Screening of crystals with the wurtzite structure for a target minimum optical phonon frequency

To identify a crystal with a minimum optical phonon frequency of 34.3 cm⁻¹ (tolerance 5.0 cm⁻¹) among 9 crystals with the wurtzite structure, candidates were calculated sequentially with vdW-DF-cx in SIESTA. The mean atomic mass of each candidate is already known and is listed below.

```
candidate  mean atomic mass (u)
LiCl                       21.2
LiF                        13.0
BP                         20.9
InN                        64.4
ZnSe                       72.2
GaSb                       95.7
InP                        72.9
LiBr                       43.4
GaN                        41.9
```

Earlier results show that minimum optical phonon frequencies of crystals with the wurtzite structure mostly fall as their mean atomic masses rise. The choice of candidates follows this.

LiCl is calculated first and gives 66.4 cm⁻¹. Too high. Moving to a higher mean atomic mass, the next run is GaN (mean atomic mass 41.9 u), with a result of 142.3 cm⁻¹. Contrary to expectation, GaN lies further from the target. Factors other than the mean atomic mass evidently matter, and the search goes on. Since the value is above the target, InP is chosen next for its higher mean atomic mass of 72.9 u. It yields 43.2 cm⁻¹. Above target. Next is GaSb, with a higher mean atomic mass (95.7 u). Result: 33.7 cm⁻¹. The result matches the target, which identifies this crystal as the one sought and ends the search.